Searching crystals that contain cadmium for a chosen band gap

Among 9 crystals that contain cadmium, we looked for a crystal whose band gap came to 1.1 eV, to within 0.1 eV, running PBEsol+D3(BJ) in SIESTA 5.4.2 for one candidate at a time. The geometries came from an earlier relaxation with r2SCAN. This was the mean atomic mass we already knew for each candidate:

| candidate | mean atomic mass (u) |
|---|---|
| In2CdSnAs3P (Cm) | 90 |
| BaCdAsF (P4/nmm) | 86 |
| Cd4HgS5 (R3m) | 81 |
| BaCdSbF (P4/nmm) | 98 |
| InCdSbS (R3m) | 95 |
| MgCdHgSe3 (P3m1) | 96 |
| BaCdPF (P4/nmm) | 75 |
| MgZnCd2O4 (Cmc2_1) | 47 |
| In2CdSnAs3P (Cc) | 90 |

The choice was guided by earlier results for crystals that contain cadmium, where those with a higher mean atomic mass mostly had a smaller band gap.

The search began with MgCdHgSe3, at 0.4 eV. The value was too low. Next came BaCdPF, a crystal with a lower mean atomic mass (75 u), and it gave 1.1 eV. That matched 1.1 eV, which made this the crystal we had been after.